A search of crystals that contain potassium for a given minimum direct gap

Among 11 crystals that contain potassium, one is to be found whose minimum direct gap equals 1.08 eV within a tolerance of 0.10 eV. The candidates are calculated one after another, with PBEsol in VASP 6.6.1.

Below, each candidate is listed together with its known mean atomic mass.

<table>
<tr><th>candidate</th><th>structure</th><th>mean atomic mass (u)</th></tr>
<tr><td>K5PS4Cl2</td><td>Amm2</td><td>35</td></tr>
<tr><td>K4AgAuBi2</td><td>C2/m</td><td>110</td></tr>
<tr><td>K2Li2Ta3NbO12</td><td>R3</td><td>46</td></tr>
<tr><td>KCuAgI3</td><td>Pmm2</td><td>99</td></tr>
<tr><td>KHf2BiO6</td><td>Amm2</td><td>70</td></tr>
<tr><td>K2CuAsCl6</td><td>Fm-3m</td><td>43</td></tr>
<tr><td>RbKS</td><td>P4/nmm</td><td>52</td></tr>
<tr><td>RbK3Na4Te4</td><td>P-43m</td><td>67</td></tr>
<tr><td>Rb2KGaF6</td><td>Fm-3m</td><td>39</td></tr>
<tr><td>K3BrCl2</td><td>I4/mmm</td><td>45</td></tr>
<tr><td>KHf2BiO6</td><td>P4/mmm</td><td>70</td></tr>
</table>

For crystals that contain potassium, earlier results indicate that the minimum direct gap is mostly smaller where the mean atomic mass is higher. This trend is used in choosing the next candidate.

A first calculation is made for KHf2BiO6 (P4/mmm), giving 2.77 eV. A value above the target calls for a crystal with a higher mean atomic mass. The choice falls on KCuAgI3 (99 u), which yields 1.52 eV. The linear estimate from the last two results is a mean atomic mass of about 109 u. Since K4AgAuBi2, at 110 u, is the closest candidate remaining, it is calculated next, giving 1.12 eV. The search is concluded here, as this crystal gives the required value.